# Adjusting pressure to reach a target density in TiCo6Mo (P-6m2)

The question is at which pressure the density of TiCo6Mo (P-6m2) reaches 9.010 g/cm³, within 0.030 g/cm³. We answer it with PET-OMat-S calculations in UPET. Keep in mind that the calculations are available at 0, 4, 8 and 16 GPa and at no other settings.

At 16 GPa, the result is 9.622 g/cm³. The current value is too high, and pressure raises the density. This points to 4 GPa as the next setting. The run gives 9.185 g/cm³. From a linear estimate through the last two points, the target should be reached at roughly -0.8 GPa. Running at the nearest setting, 0 GPa, gives 9.015 g/cm³. That result is close enough to the target, and the search ends.

The following table gives each run in turn, in the same order as they were made.

```
pressure (GPa)  density (g/cm³)
16                        9.622
4                         9.185
0                         9.015
```